# Identifying a crystal with a specified band gap among crystals of space group R3m

The band gap of 10 crystals of space group R3m is calculated one candidate after another with DD-RSH-CAM in VASP 6.6.1, until one is within 0.060 eV of 2.315 eV. Structural relaxation had been carried out beforehand with PBEsol.

The mean atomic mass of each candidate is already known and is listed below.

```
candidate   mean atomic mass (u)
NbAu3Te3Se                143.20
NbCu3Te3Se                 93.16
ScGaIn2N4                  50.04
ScAlIn2N4                  44.70
ZnAlPS                     38.85
NbAg3Te3Se                109.79
ZnAlSbTe                   85.43
Li3NbTe3Se                 71.94
ZnAlAsS                    49.84
MgAlSbTe                   75.16
```

The choice was guided by earlier results for crystals of space group R3m, in which a higher mean atomic mass mostly comes with a smaller band gap.

1. Li3NbTe3Se is calculated first. Its band gap is 2.925 eV.
2. Too high a value calls for a higher mean atomic mass. The next candidate, NbCu3Te3Se with 93.16 u, gives 1.506 eV.
3. A straight line through the last two results puts the target at a mean atomic mass of about 81.06 u. Of the candidates left, ZnAlSbTe comes nearest, with 85.43 u, and it gives 2.086 eV.
4. A straight line through the last two results puts the target at a mean atomic mass of about 82.38 u. Of the crystals left, MgAlSbTe comes nearest, at 75.16 u, and gives 2.138 eV.

Based on the results and the rule used to guide the search, the crystal sought should have a mean atomic mass between 71.94 u and 75.16 u. None of the remaining candidates falls within these limits, so the search was stopped. The nearest value came from MgAlSbTe (2.138 eV).